Runs at different values of the biaxial strain in the (100) plane were performed with PBEsol in Quantum ESPRESSO 7.5 in order to bring the band gap of NaBF4 (Cmcm) to 8.04 eV, within 0.01 eV. Only the settings -0.5, 0, +0.5 and +1 % could be sampled in the runs.

Starting at 0 %, the calculation yields 8.00 eV. With the value too low and the direction of change not yet known, a second setting, +1 %, is tried. This gives 7.92 eV.

The straight line through the two latest values crosses the target at roughly -0.50 %. Accordingly, -0.5 % is chosen as the nearest available setting, and 8.04 eV is obtained. The result therefore agrees with the target of 8.04 eV within the tolerance, so no further runs were made. In total, three runs were required.